### Locating a crystal with a specified band gap among crystals of space group C2

Of 12 crystals of space group C2, the aim was to identify one with a band gap of 1.6 eV, to within 0.2 eV. The band gap was obtained with PBE in VASP, candidate by candidate. Before the search, the formation energy of every candidate was available from earlier work, and these values were tabulated as follows.

```
candidate       formation energy (eV/atom)
Li2AlInW4O16                         -2.21
PdPtF8                               -1.22
LiAlSiGeO6                           -2.43
MgScHfIn5O12                         -2.06
Cu4SiCO6                             -1.06
Al3Ga3In2As6N2                       -0.30
Al3As2PO12                           -2.21
AlGaN2O8                             -0.78
LaTa2AlSe8                           -0.84
Cu3Au7                                0.01
ScTaGe2Pb2                            0.03
Si6Ge5Sn2C3                           0.45
```

Earlier results for crystals of space group C2 showed that those with a higher formation energy mostly had a smaller band gap, and this guided the choice of candidates. Starting with Li2AlInW4O16, the band gap was found to be 2.9 eV. The value exceeded the target, and PdPtF8, whose formation energy of -1.22 eV/atom was higher, was calculated next. It gave 0.7 eV. To bring the value up, the search moved to a lower formation energy: MgScHfIn5O12, with -2.06 eV/atom, gave 1.6 eV. This was the crystal that had been sought, and the search ended there.